Search over pressure for a target mean nearest-neighbour distance of YC2 (I4/mmm)

To find the pressure giving YC2 (I4/mmm) a mean nearest-neighbour distance of 1.6645 Å (tolerance 0.0010 Å), a series of PBEsol calculations was run in the unnamed plane-wave code. Only the settings 0, 3, 6 and 12 GPa can be run.

The search starts at 0 GPa, with a result of 1.6749 Å. The current result is too high. Since pressure usually brings the atoms closer together, the next run uses 6 GPa, on the side this indicates. It gives 1.6640 Å. The result is within the tolerance, so no further runs are needed. Total: two runs. An interpolation between the runs places the exact value of 1.6645 Å near 5.72 GPa.